The task is to find the pressure at which CsHgF3 (cubic perovskite) has a maximum zone-centre phonon frequency without LO shift of 484 cm⁻¹, to within 6 cm⁻¹, using calculations with PBEsol in Quantum ESPRESSO. Only 0, 2.5, 5 and 10 GPa are available as settings for the runs, and any answer must be chosen from among them.

Our first run is at 0 GPa, and it comes out at 353 cm⁻¹.

Run one took an extreme setting and fell short. Settings on one side are all that is left. Trying 2.5 GPa gives 393 cm⁻¹.

A straight line through the last two runs reaches the target at about 8.2 GPa. The nearest available setting is 10 GPa, and it gives 483 cm⁻¹.

That is close enough to the target of 484 cm⁻¹, and the search stops after three runs.